## Screening crystals of space group P-6 by shear modulus

This section describes a search over 13 crystals of space group P-6. The target is a shear modulus of 82 GPa, with a tolerance of 4 GPa, and each shear modulus is computed with PET-OMat-S in UPET, one candidate at a time. Earlier calculations provide the mean nearest-neighbour distance of every candidate, as summarized in the following table.

```
candidate    mean nearest-neighbour distance (Å)
Pd3Pt3SiGe2                                2.498
TiPt6Si2                                   2.518
Ta2NbC3                                    2.147
Ca6Ag6As5P                                 2.833
Ta3NbV2N6                                  2.060
Ca3Ag3BiP2                                 2.849
Sc3V3N8                                    1.840
Ca2AlCd2As                                 2.923
Ca3Ag3AsP2                                 2.793
Mg3Hg3As2P                                 2.800
Fe6AsP2                                    2.267
Ti3Co3SiGe2                                2.423
V3Al3N8                                    1.796
```

In crystals of space group P-6, as earlier results show, the shear modulus mostly decreases as the mean nearest-neighbour distance becomes larger. This served as our guide in the search.

For Ta3NbV2N6, the first candidate, the calculated shear modulus is 153 GPa.

Since the value is too high, the next choice is Ca3Ag3AsP2, with a larger mean nearest-neighbour distance of 2.793 Å. Its result is 38 GPa.

A straight-line estimate through the latest two results gives a mean nearest-neighbour distance of about 2.513 Å. Of the candidates not yet calculated, TiPt6Si2 lies nearest, at 2.518 Å, and yields 43 GPa.

Too low, so we move to a smaller mean nearest-neighbour distance. The candidate Ta2NbC3 has 2.147 Å and gives 120 GPa.

A linear estimate from the last two results gives a mean nearest-neighbour distance of about 2.330 Å. The closest remaining candidate is Fe6AsP2, at 2.267 Å. It gives 82 GPa.

Since this crystal meets the target, we stop here.